## Picking a crystal by its ionisation energy from films with (001) faces

The goal is an ionisation energy of 4.386 eV, to within 0.100 eV, among 12 films with (001) faces. Candidates are calculated one after another with RPBE in VASP 6.6.1. The calculations use structures relaxed previously with PBE.

The band gap of each candidate is known from earlier calculations:

<table>
<tr><th>candidate</th><th>crystal structure</th><th>film</th><th>band gap (eV)</th></tr>
<tr><td>HfTiO4(001)</td><td>P2/c</td><td>10.3 Å</td><td>2.25</td></tr>
<tr><td>SrMgO2(001)</td><td>Pnma</td><td>17.1 Å</td><td>2.77</td></tr>
<tr><td>SnF2(001)</td><td>P4_12_12</td><td>15.0 Å</td><td>3.14</td></tr>
<tr><td>SrMoO4(001)</td><td>I4_1/a</td><td>12.2 Å</td><td>3.65</td></tr>
<tr><td>KSeClO3(001)</td><td>–</td><td>7 Å, Se at the surface</td><td>1.13</td></tr>
<tr><td>PbTe(001)</td><td>rock salt</td><td>6.6 Å</td><td>1.32</td></tr>
<tr><td>KSClO3(001)</td><td>–</td><td>7 Å, S at the surface</td><td>2.19</td></tr>
<tr><td>BiAsO4(001)</td><td>I4_1/a</td><td>11.9 Å</td><td>2.45</td></tr>
<tr><td>SiGeO4(001)</td><td>P2/c</td><td>7.0 Å</td><td>2.76</td></tr>
<tr><td>KClO4(001)</td><td>–</td><td>7 Å, O at the surface</td><td>5.48</td></tr>
<tr><td>Ge(001)</td><td>diamond</td><td>17.3 Å, H-capped</td><td>0.46</td></tr>
<tr><td>AgCl(001)</td><td>rock salt</td><td>11.2 Å</td><td>1.28</td></tr>
</table>

Earlier results for films with (001) faces show that those with a larger band gap mostly have a higher ionisation energy. This guides the choice of candidates. We start with KClO4(001) and obtain 7.346 eV. Since that is too high, PbTe(001), with a smaller band gap of 1.32 eV, is next. Result: 4.465 eV. This crystal is the one sought, and the search ends here.